To determine the biaxial strain in the (001) plane at which AlGa7P8 (P-4m2) attains a minimum direct gap of 1.643 eV, within 0.020 eV, a series of r2SCAN+D3(BJ) calculations was carried out in the unnamed plane-wave code. Only the settings -2.4, -1.2, 0, +1.2 and +2.4 % can be examined, as the runs are restricted to these values.

The search begins at 0 %, where the value is 1.821 eV. This is too high, and a single run does not show in which direction to move, so a second calculation is made at −1.2 %. It gives 1.864 eV. Reversing direction, the calculation at +1.2 % gives 1.651 eV. That result falls within the tolerance, which brought the search to an end.

In the table below, the runs described above appear in the sequence in which they were performed.

| strain (%) | minimum direct gap (eV) |
|---|---|
| 0 | 1.821 |
| −1.2 | 1.864 |
| 1.2 | 1.651 |